## Reaching a chosen density in FePS3 (C2/m) by adjusting the biaxial strain in the (001) plane

This work finds, by optB88-vdW calculations with SIESTA, the biaxial strain in the (001) plane for which the density of FePS3 (C2/m) equals 3.207 g/cm³ to within 0.010 g/cm³. We considered exclusively the values -2.4, -1.2, 0, +1.2 and +2.4 %.

We start at 0 % and obtain 3.091 g/cm³. Physical reasoning sets the next step: stretching a crystal usually lowers its density. As the value is too low, the search continues at −1.2 % and obtains 3.148 g/cm³. Linear estimation from the last two points suggests about −2.4 %, so −2.4 % is run next, yielding 3.204 g/cm³. This value is within the tolerance, and the search stops here after three runs.

The table below collects every run reported here, ordered as carried out.

| strain (%) | density (g/cm³) |
|---|---|
| 0 | 3.091 |
| −1.2 | 3.148 |
| −2.4 | 3.204 |